This search goes through 13 crystals that contain zinc one at a time, calculating the volume per atom with PET-OMAD-S in UPET, until one reaches 13.91 Å³ within 0.60 Å³.

For all candidates the mean atomic mass is already available:

| candidate | mean atomic mass (u) |
|---|---|
| Ca2ZnWO6 (P2_1/c) | 43 |
| Mg2ZnSn2 (P2/c) | 70 |
| ZnIn2Te4 (I-4) | 115 |
| MgZn5O6 (P3m1) | 37 |
| Zn4Te3Se (P-43m) | 90 |
| ZnCu2PbS4 (Pmn2_1) | 66 |
| ZnCdO2 (P-4m2) | 52 |
| ZnSnN2 (F-43m) | 53 |
| Hf2ZnRe (Heusler) | 152 |
| Zn3Au (Cu3Au type) | 98 |
| Sr2ZnN2 (I4/mmm) | 54 |
| Zn2AsI (P-6m2) | 83 |
| SrZnSbF (P4/nmm) | 73 |

Going by earlier results for crystals that contain zinc, candidates with a higher mean atomic mass should mostly have a larger volume per atom, so the choice is made on that basis.

Starting with SrZnSbF, we obtain 21.13 Å³.

The value is too high, so the next candidate, MgZn5O6, has a lower mean atomic mass (37 u). It yields 11.83 Å³.

A straight line through the last two results puts the target at a mean atomic mass of about 45 u. Of those left, Ca2ZnWO6 comes nearest (43 u), and it gives 11.56 Å³.

The result for Ca2ZnWO6 moved away from the target, against the rule of thumb, so the mean atomic mass is not all that counts. The search continues. Since the value falls short, we chose Sr2ZnN2, with a higher mean atomic mass of 54 u, and obtained 18.52 Å³.

Linearly, the target should lie at a mean atomic mass of about 47 u. The nearest remaining crystal is ZnCdO2 (52 u), which gives 13.80 Å³.

So this is the one, and the search is complete after five runs.